Our task is to find the share of In replaced by Au at which In2O3 (R-3c) has a lattice parameter c of 14.580 Å, within 0.005 Å. We shall do this by running r2SCAN calculations in the unnamed code. We are limited to a fixed set of settings here, namely 0, 3.57, 6.25 and 25 %, so no other values can be chosen.

We begin at 25 %, which gives 14.594 Å. Our first run sat at one end of the range of settings, and the value it gave was too high. The only way forward is towards the other end, so we try 6.25 % next and obtain 14.568 Å. No setting meets the tolerance. The target of 14.580 Å falls between the results for 6.25 % and 25 %, which are next to each other in the list of settings. Of these, 6.25 % comes closest, giving 14.568 Å. Drawing a straight line between the two results suggests the target would be reached at roughly 14.9 %.